## Locating the strain along [001] under uniaxial stress at which FeCo (Cmmm) attains a given transverse strain

The aim of this series is to determine at which strain along [001] under uniaxial stress the transverse strain of FeCo (Cmmm) reaches -0.366 %, within 0.040 %. Calculations with MEAM in LAMMPS are used to answer this. The available settings are limited to -1, -0.5, +0.5 and +1 %, and calculations at intermediate values are not possible.

The initial run was made at -1 % and produced 0.378 %. The value obtained so far is too high. Since a crystal that is stretched in one direction usually shrinks across it, the next run was made at +0.5 %, which gives -0.179 %.

On a straight-line estimate through the last two results, the target lies at about +1.00 %. The next run was therefore made at +1 %, the nearest possible setting, and gave -0.352 %. This lies within the tolerance of the target, and the search is concluded after three runs.